## Dependence of the density of SmZnSi (P4/nmm) on the strain along [100] under uniaxial stress and search for a target value

Runs at different values of the strain along [100] under uniaxial stress were performed with PBE in VASP in order to bring the density of SmZnSi (P4/nmm) to 6.576 g/cm³, within 0.008 g/cm³. Runs can be carried out at -4.5, -3, -1.5 and 0 % and at no other settings.

At 0 %, a value of 6.419 g/cm³ is obtained. It is known that stretching a crystal usually lowers its density. With the value so far too low, -3 % was therefore calculated next, giving 6.519 g/cm³. The straight line through the two latest values crosses the target at roughly -4.7 %. Accordingly, -4.5 % is chosen as the nearest available setting, and 6.574 g/cm³ is obtained. This is within the tolerance of the target, 6.576 g/cm³, and the search was ended after three runs.